The aim is to find the pressure that brings the band gap of NaCNO (R3m) to 6.11 eV, within 0.01 eV. We answer this with HSE06@PBE in GPAW. The crystal structures come from a prior relaxation with r2SCAN. The available settings are limited to 0, 2.5, 5 and 7.5 GPa.

We start at 0 GPa and obtain 5.95 eV.

Since the first run starts from the edge of the range and gives too low a value, the search can only move one way. The run with 5 GPa follows and gives 6.11 eV.

This satisfies the tolerance, and the search concludes.